**Search over strain along [010] under uniaxial stress for a prescribed uniaxial stress of Li4Nb3Mn3Te2O16 (Cm)**

The aim here is to find the strain along [010] under uniaxial stress for which Li4Nb3Mn3Te2O16 (Cm) has a uniaxial stress of 1.53 GPa, to within 0.30 GPa. Calculations were carried out with the unnamed plane-wave code at the PBE level. Runs are available at -2.4, -1.2, +1.2 and +2.4 % and at no other settings.

We began at -1.2 %, which yields -1.09 GPa. The value obtained so far is too low. Since more stretching needs more tensile stress, the next run was made at +2.4 %, which gives 3.34 GPa.

A linear estimate based on the last two points places the target near +0.9 %. We therefore ran at +1.2 %, the closest setting available, and obtained 1.71 GPa. This meets the target within the tolerance, and the search is therefore complete.